### A worked search through films that contain arsenic for a given electron affinity

Among 13 films that contain arsenic, the one with an electron affinity of 4.411 eV is to be found, to within 0.050 eV. The candidates are calculated one at a time in CP2K 2026.2 with PBE+D3(BJ). The structures were not relaxed in these calculations. They had already been relaxed with PBE.

The band gap of each candidate is known from earlier calculations and is listed in the following table.

| candidate | crystal structure | film | band gap (eV) |
|---|---|---|---|
| Al2AsP(11-20) | R3m | 6.0 Å | 0.32 |
| Ga2In3As5(010) | Cm | 8.5 Å | 0.92 |
| GaInAs2(11-20) | P3m1 | 6.3 Å | 0.91 |
| In2BAs3(11-20) | P3m1 | 6.1 Å | 0.29 |
| GaAlAs2(11-20) | R3m | 6.1 Å | 0.35 |
| AlIn2As3(11-20) | P3m1 | 6.4 Å | 0.54 |
| Ga3SbAs2(11-20) | P3m1 | 8.4 Å | 0.88 |
| GaInAsN(11-20) | P3m1 | 3.8 Å | 1.70 |
| Al3In2Sb4As(11-20) | R3m | 6.7 Å | 0.26 |
| Ba3Zn2As4(010) | C2/m | 4.5 Å | 0.38 |
| Al3B3AsN5(11-20) | – | 9 Å, As at the surface | 1.46 |
| In4CdAs4S(11-20) | R3m | 6.5 Å | 0.74 |
| AlInAsP(11-20) | R3m | 10.3 Å | 0.93 |

For films that contain arsenic, the band gap and the electron affinity have mostly moved in opposite directions in earlier results: a larger band gap went with a smaller electron affinity. The next candidate is chosen on this basis. A value of 5.214 eV is obtained for Al2AsP(11-20), the first candidate. The value is too high. The next candidate is therefore Ga3SbAs2(11-20), whose band gap of 0.88 eV is larger, and 3.796 eV is found for it. The result lies below the target. For this reason AlIn2As3(11-20) is taken next, as its band gap is smaller (0.54 eV). A value of 4.444 eV is obtained. The crystal that was sought has thus been found.